### Searching crystals of space group I4mm that contain oxygen for a target band gap

Among 8 crystals of space group I4mm that contain oxygen, the aim is to find a crystal with a band gap of 1.07 eV, within 0.08 eV. The calculations use r2SCAN+D3(BJ) in the unnamed code and treat one candidate at a time.

The following table lists the volume per atom of each candidate, taken from earlier calculations.

```
candidate,volume per atom (Å³)
CaCdCu2Sn4O8,14.51
HfWO5,19.11
WSnO5,18.40
WSiO5,14.57
TiWO5,17.20
GaCuO2,12.64
ZnSn3O4,16.71
Sr3ZrRuO7,13.94
```

For crystals of space group I4mm that contain oxygen, earlier results indicate that the volume per atom and the band gap tend to rise together: a larger volume per atom mostly means a larger band gap. The choice of candidates follows this.

1. The first result is that of HfWO5: 2.00 eV.
2. The result is too high. Turning to a smaller volume per atom, the next candidate is TiWO5 (17.20 Å³), which gives 1.09 eV.

The crystal therefore meets the condition, and no further candidates need to be checked.